# Identifying a crystal with a prescribed elastic constant C11 among crystals that contain lithium

Among 14 crystals that contain lithium, one with an elastic constant C11 of 77.4 GPa within 5.0 GPa is sought. Candidates are calculated one after the other with WC using SIESTA. Values of the mean nearest-neighbour distance, obtained in earlier calculations, are available for all candidates and are given below.

| candidate | structure | mean nearest-neighbour distance (Å) |
|---|---|---|
| KLiNb2O6 | R3 | 2.001 |
| Li2ZrF6 | P-31m | 2.025 |
| Li3As | P6_3/mmc | 2.556 |
| Li3Cu | Cu3Au type | 2.746 |
| LiBeAs | P4/nmm | 2.427 |
| SrLi4N2 | I4_1/amd | 2.081 |
| Li2Lu | cubic Laves | 3.004 |
| Li2Pt | P6/mmm | 2.493 |
| LiPdSn2 | Heusler | 2.912 |
| CsLi3S2 | P-3m1 | 2.503 |
| Li2NbF6 | P-31m | 1.997 |
| BaLi2O2 | I4_1/amd | 1.992 |
| Li2Ag | P6/mmm | 2.627 |
| Li3P | P6_3/mmc | 2.492 |

Among crystals that contain lithium, a larger mean nearest-neighbour distance has generally been found to accompany a lower elastic constant C11 in earlier results. The selection of candidates is guided accordingly. The first candidate is LiBeAs, with an elastic constant C11 of 170.6 GPa. Since the result exceeds the target, the next candidate is chosen with a larger mean nearest-neighbour distance. This is LiPdSn2, with a mean nearest-neighbour distance of 2.912 Å, and its calculation yields 90.3 GPa. A linear estimate from the last two results puts the target near a mean nearest-neighbour distance of 2.990 Å. The closest remaining candidate is Li2Lu (3.004 Å), which yields 49.0 GPa. The guiding rule, applied to the results gathered so far, confines the mean nearest-neighbour distance of the wanted crystal to the range from 2.912 Å to 3.004 Å. No candidate that remains untried lies in that range, and the search accordingly concludes after three runs. Of the crystals examined, LiPdSn2 came closest, with 90.3 GPa.